Finding the pressure at which Bi (diamond) reaches a set shortest interatomic distance

The task is to find the pressure at which Bi (diamond) has a shortest interatomic distance of 3.038 Å, within 0.007 Å. The runs use PBEsol in the unnamed code. Runs can be done only at -2, -1, 0, 1.5, 3, 5 and 10 GPa.

Run one is made at 0 GPa and gives 3.102 Å. The value so far is too high. Since pressure usually brings the atoms closer together, the next setting is 3 GPa, which gives 3.022 Å.

The target lies between the results at 0 GPa and 3 GPa, so 1.5 GPa, between the two, comes next and gives 3.059 Å. As the target of 3.038 Å sits between the results of the neighbouring settings 1.5 GPa and 3 GPa and neither is within the tolerance, no setting fits. 3 GPa is the closer of the two, at 3.022 Å. Drawing a straight line between the two results, the target would be met at about 2.4 GPa.